A search over thickness of a film with (110) faces for a target ionisation energy in ZnTe (zinc blende)

For ZnTe (zinc blende), we look for the thickness of a film with (110) faces that gives an ionisation energy of 5.185 eV, accepting a deviation of 0.006 eV. The runs are done with GPAW 26.7.0 at the PBE level. In this protocol, the allowed settings are fixed to 4.4, 8.7, 13.1 and 17.5 Å. Intermediate settings cannot be run.

Run 1 is made at 13.1 Å. Result: 5.201 eV. Too high. To learn the direction, we make a second run at 17.5 Å, which yields 5.187 eV. Since this value is within the tolerance, we stop here, after two runs.